This section follows a search for the pressure that brings the lattice parameter c of Co2Ge (P6_3/mmc) to 4.828 Å, with a tolerance of 0.010 Å, based on PET-MAD-S 1.6 runs in UPET. Runs are available at 0, 5, 10 and 20 GPa and at no other settings, which means the setting in question can only be one of these.

Starting at 20 GPa, the calculation gives 4.787 Å.

It is known that pressure usually shortens the lattice parameters. With the current value too low, this pointed the search toward 10 GPa, and the run there gave 4.860 Å.

The search ended without a setting inside the tolerance. Between the neighbouring settings 10 GPa and 20 GPa, the results bracket 4.828 Å, yet both miss it by too much. The closest is 10 GPa with 4.860 Å, while linear interpolation places the target near 14.4 GPa.